At which biaxial strain in the (010) plane does the mean nearest-neighbour distance of Na2H3CO4F (P2_1/m) reach 1.365 Å, within 0.001 Å? Calculations with PBEsol in Quantum ESPRESSO answer this. Runs can only be done at -2, -1, 0, +1 and +2 %. Nothing in between is available.

Starting at -2 %, the calculation returns 1.360 Å.

We know that stretching a crystal usually moves its atoms apart. With the value so far too low, the next setting to try is -1 %. It gives 1.363 Å.

A straight line through the two latest runs crosses the target at about -0.3 %. The run at 0 %, nearest to this, gives 1.365 Å.

That is close enough to the target of 1.365 Å, so the search stops here after three runs.